Search for the strain along [0001] under uniaxial stress that gives TiNbCrN3 (P-3m1) a target maximum atomic spin moment

Sought: the strain along [0001] under uniaxial stress at which the maximum atomic spin moment of TiNbCrN3 (P-3m1) reaches 2.33 μB, within 0.01 μB. This is answered by calculations with RPBE in SIESTA. The crystal structures had been relaxed with a different method, PBEsol, before these calculations. Only the settings 0, +1.2, +2.4 and +3.6 % can be used for runs.

At 0 %, the first result is 2.30 μB.
An extreme setting was used first and produced a result below the target. Only one side of the range is left to search. +2.4 % gave 2.36 μB.
A straight line through the two latest results meets the target at about +1.2 %. The setting +1.2 % is taken as nearest and gives 2.33 μB.
This is within the tolerance of the target, and the search ends.